## Searching crystals that contain magnesium for a chosen band gap

This entry searches 11 crystals that contain magnesium for a band gap of 1.17 eV. A deviation of 0.10 eV is accepted. Each candidate is calculated in turn with SCAN in VASP 6.6.1.

The mean nearest-neighbour distance of every candidate is known from earlier calculations. It is listed below.

| candidate | mean nearest-neighbour distance (Å) |
|---|---|
| LaYMgO4 (I4mm) | 2.0686 |
| PrMg3 (Fm-3m) | 3.2191 |
| K2MgO2 (Immm) | 2.2621 |
| MgSe (NiAs type) | 2.7306 |
| MgSc2Ga2 (P4/mbm) | 2.6993 |
| MgHgS2 (I-42d) | 2.4674 |
| MgCd7Si4 (P-43m) | 2.7481 |
| MgPd3 (Cu3Au type) | 2.7664 |
| Mg3As2 (Pn-3m) | 2.6601 |
| MgTiO3 (P4mm) | 1.8748 |
| MgZnO2 (P-4m2) | 1.9634 |

For crystals that contain magnesium, the mean nearest-neighbour distance and the band gap tend to move in opposite directions. A larger mean nearest-neighbour distance usually means a smaller band gap. The search uses this pattern.

1. For MgZnO2, the first candidate, the band gap is 2.46 eV.
2. This is above the target. The next candidate should have a larger mean nearest-neighbour distance. The choice is K2MgO2 (2.2621 Å), which gives 1.47 eV.
3. The last two results, joined by a straight line, suggest a mean nearest-neighbour distance of about 2.3526 Å. Among those left, MgHgS2 (2.4674 Å) is closest, and it gives 1.64 eV.
4. The result for MgHgS2 moved away from the target. This runs against the rule of thumb. So the mean nearest-neighbour distance is not all that counts. The search goes on. We are above the target. So we look for a larger mean nearest-neighbour distance. Mg3As2, at 2.6601 Å, gives 1.23 eV.

This crystal meets the target of 1.17 eV. The search ends here.